Screening crystals that contain antimony for a target minimum direct gap

We look for a crystal with a minimum direct gap of 0.91 eV, within 0.04 eV, among 8 crystals that contain antimony. Each candidate is calculated separately with LDA, using SIESTA. Before these calculations, all structures were relaxed with r2SCAN+D3(BJ).

The mean atomic mass is already known for each candidate and is listed in the following table.

```
candidate         mean atomic mass (u)
BiSbTe3 (P2_1/m)                 142.7
Sb4Se3S3 (Pm)                     82.0
BiSbS3 (C2/m)                     85.4
SbSeI (Pnma)                     109.2
BiSbSe3 (C2/m)                   113.5
BiSbTe2S (R3m)                   123.6
InSb2S4Cl (C2/m)                  65.3
AgSbP2Se6 (C2)                    76.5
```

The search is guided by a trend seen in earlier results for crystals that contain antimony, where a higher mean atomic mass mostly comes with a smaller minimum direct gap.

1. We begin with InSb2S4Cl, for which the calculation gives 1.44 eV.
2. The result lies above the target, so the next choice is BiSbS3, with a higher mean atomic mass of 85.4 u. This gives 0.86 eV.
3. A straight line through the last two results puts the target at a mean atomic mass of about 83.7 u. Of the crystals left, Sb4Se3S3 comes nearest (82.0 u), and it gives 0.92 eV.

This crystal meets the requirement, and the search is complete after three runs.